## Reaching a set Poisson's ratio in La3Pt2 (R-3) by adjusting the share of Pt replaced by Pd

For La3Pt2 (R-3), the share of Pt replaced by Pd is varied until the Poisson's ratio reaches 0.4596 within 0.0008. Each run is a SevenNet-l3i5 calculation in SevenNet. At present, the runs are limited to 33.3, 66.7, 83.3 and 100 %.

The search opens with a run at 33.3 %, which gives 0.4439. With the first run at an extreme setting and a result below the target, there is no room to go further out. The search continues with 83.3 % and obtains 0.4530. That step moved in the right direction without reaching the target. A run at 100 %, further on, gives 0.4598. That result is close enough to 0.4596, and the search stops after three runs.